Calculations with HSE06 in the unnamed code are used to find the biaxial strain in the (110) plane at which the volume per atom of HfIn3N4 (Pm-3m) comes to 12.574 Å³, allowing a deviation of 0.010 Å³. Only the settings -0.8, 0, +0.8 and +1.6 % are accessible to calculation.

Starting at 0 %, one obtains 12.664 Å³.
At this stage the result is too high. It is known that stretching a crystal usually gives it more volume, and the search therefore moves to -0.8 %, where the value is 12.577 Å³.
This value lies within the tolerance, so no further runs are needed.